The biaxial strain in the (001) plane is sought at which the mean nearest-neighbour distance of MgNiH2 (P4/mmm) reaches 1.8107 Å, within 0.0020 Å. This is answered by calculations with PET-OMAD-S in UPET. Calculations can be carried out at 0, +1, +2 and +3 %, and at no other settings.

The starting point is 0 %. There, 1.7869 Å is found. The present value is too low. The side to search is set by a known relation: stretching a crystal usually moves its atoms apart. Accordingly +2 % is used. It yields 1.8095 Å. This is within the tolerance, and the search ends.